The question addressed by these PBEsol calculations in VASP 6.6.1 is at which pressure the change in volume per atom of Al2BN3 (P3m1) equals −2.5 %, within a tolerance of 0.2 %. Only the settings 3, 6, 9 and 12 GPa were available for the runs.

A first calculation at 3 GPa returns −1.3 %. The opening run sat at one end of the available settings, and the value it produced was too high. The remaining candidates all lie on one side, so 6 GPa comes next. Its result is −2.5 %. That value is close enough to the target of −2.5 %, and no further runs are needed.